Task: find the strain along [001] under uniaxial stress at which the volume per atom of Al3Co4Ge (Pmmm) reaches 11.65 Å³, within 0.01 Å³. Calculations with PET-OMat-S in UPET answer this. At -3, -2, -1 and 0 % a run is possible, and at no other setting.

The first run, at 0 %, gives 11.74 Å³. The value so far is too high. Since stretching a crystal usually gives it more volume, the next setting is -1 %. It gives 11.71 Å³.

The last two results, joined by a straight line, point to about -3.0 %. At -3 %, the closest setting, the value is 11.65 Å³. That is within the tolerance of the target, so the search ends.